We calculate the Fermi velocity of Mn2ZnAu (P4/mmm) with WC in SIESTA at several values of the strain along [110] under uniaxial stress until it equals 4.690 ×10⁵ m/s within 0.006 ×10⁵ m/s. The geometries come from an earlier relaxation with PBE. The available settings are 0, +0.75, +1.5 and +2.25 %, and no others.

Start at 0 %, which gives 4.709 ×10⁵ m/s.

With the extreme setting the value is too high, which leaves settings on one side only. +0.75 % comes next and gives 4.694 ×10⁵ m/s. The result is close enough to 4.690 ×10⁵ m/s, so the search is complete after two runs.